**Setting the in-plane stress of Cu3Ag3Sn2 (Pmm2) by adjusting the biaxial strain in the (100) plane**

We want the biaxial strain in the (100) plane at which Cu3Ag3Sn2 (Pmm2) has an in-plane stress of 0.674 GPa, give or take 0.200 GPa, and find it with PET-MAD-S 1.6 in UPET. The set of possible runs is fixed: -1.5, -0.75, +0.75 and +1.5 %.

At +1.5 %, the first value obtained is 1.530 GPa.
As more stretching needs more tensile stress, and the result so far is too high, +0.75 % is tried next. It yields 0.767 GPa.
That meets the target: at +0.75 %, the value is 0.767 GPa, close enough to 0.674 GPa, after two runs in all.